## Searching indium vacancies for a given defect formation energy

Of 11 indium vacancies, one is sought whose defect formation energy is 2.111 eV, within 0.100 eV. Runs use PET-OMat-S in UPET 0.3.1, one candidate after another. From earlier calculations, the candidates have the following values of outward shift of the neighbours.

<table>
<tr><th>candidate</th><th>crystal structure</th><th>defect</th><th>mean outward shift of neighbours (Å)</th></tr>
<tr><td>InAlSb2</td><td>P3m1</td><td>In vacancy, cell of 35 atoms</td><td>-0.41</td></tr>
<tr><td>ScInCS</td><td>P3m1</td><td>In vacancy, cell of 35 atoms</td><td>1.02</td></tr>
<tr><td>Ca4In2N</td><td>I4_1/amd</td><td>In vacancy, cell of 27 atoms</td><td>0.02</td></tr>
<tr><td>AlInCu2O4</td><td>Pnnm</td><td>In vacancy, cell of 31 atoms</td><td>0.09</td></tr>
<tr><td>Ga2In2SbP3</td><td>Cmm2</td><td>In vacancy, cell of 31 atoms</td><td>-0.38</td></tr>
<tr><td>InAs</td><td>Imm2</td><td>In vacancy, +2.25% biaxial strain in the (110) plane, cell of 31 atoms</td><td>-0.19</td></tr>
<tr><td>Al3InP4</td><td>Amm2</td><td>In vacancy, cell of 31 atoms</td><td>0.17</td></tr>
<tr><td>In2Ru</td><td>Fddd</td><td>In vacancy, cell of 23 atoms</td><td>-0.07</td></tr>
<tr><td>In3BiO6</td><td>R3</td><td>In vacancy (site 3 of 3), cell of 29 atoms</td><td>0.25</td></tr>
<tr><td>Ti4In2CN</td><td>P-3m1</td><td>In vacancy, cell of 31 atoms</td><td>0.00</td></tr>
<tr><td>Al3InO6</td><td>R3</td><td>In vacancy, cell of 39 atoms</td><td>0.08</td></tr>
</table>

In earlier results for indium vacancies, the defect formation energy was mostly higher where the outward shift of the neighbours was larger. This rule, limited to indium vacancies, informs the selection.

The In vacancy in ScInCS is calculated first and gives 3.587 eV. Since the value is too high, the In vacancy in In3BiO6 is chosen for its smaller outward shift of the neighbours of 0.25 Å. Its result is 5.080 eV. The result for the In vacancy in In3BiO6 moved away from the target, against the rule of thumb. So outward shift of the neighbours is not all that counts. The search continues. Since the value is too high, the In vacancy in Ga2In2SbP3 is chosen for its smaller outward shift of the neighbours of -0.38 Å. Its result is 2.563 eV. Above the target, so the search moves to a smaller outward shift of the neighbours. The In vacancy in InAlSb2, with -0.41 Å, gives 2.054 eV. The crystal matches the target of 2.111 eV, so no further crystals need checking.